## Strain along [11-20] under uniaxial stress and the volume per atom of Si6GeC5 (P31m)

Sought here is the strain along [11-20] under uniaxial stress at which Si6GeC5 (P31m) attains a volume per atom of 12.09 Å³, within 0.03 Å³, as calculated with PBE in VASP 6.6.1. Only the following settings are available for the runs: -3, -1.5, 0, +1.5 and +3 %.

The first run, at −1.5 %, gives 11.81 Å³. Because stretching a crystal usually gives it more volume, a value that is too low calls for a move toward 0 %. The run there gives 11.94 Å³. Drawing a straight line through the last two results puts the target near +1.7 %, so the next run is at +1.5 %. It gives 12.07 Å³. The target of 12.09 Å³ is met within the tolerance, and no further runs are needed.

In the table that follows, each run is given in the order in which it was performed.

```
strain (%)  volume per atom (Å³)
−1.5                       11.81
0                          11.94
1.5                        12.07
```